Tuning the volume per atom of Al4CuRu (P4/mmm) by biaxial strain in the (001) plane

At which biaxial strain in the (001) plane does the volume per atom of Al4CuRu (P4/mmm) come to 16.55 Å³, within 0.02 Å³? We answer this with calculations using r2SCAN in VASP. We restrict the calculations to the settings 0, +0.75, +1.5 and +2.25 %, since the setup admits no others.

The first run, at 0 %, gives 16.29 Å³. The current value is too low. Since stretching a crystal usually gives it more volume, the search moves to +0.75 %, which gives 16.41 Å³. Drawing a straight line through the last two results, we expect the target at about +1.62 %. The run at +1.5 %, the nearest setting, yields 16.54 Å³. That meets the tolerance, so no further run is needed.